Search over pressure for a target mean nearest-neighbour distance in Ga3InSb4 (Amm2)

Using the unnamed code with PBE, we look for the pressure at which the mean nearest-neighbour distance of Ga3InSb4 (Amm2) comes to 2.676 Å, to within 0.003 Å. Sampling is restricted to 0, 1, 2 and 4 GPa, with nothing in between.

The search begins at 0 GPa, with a result of 2.714 Å.

So far the result is too high. Because pressure usually brings the atoms closer together, the search turns to 2 GPa. The run there gives 2.676 Å. This falls within the tolerance, so the search for 2.676 Å ends with two runs.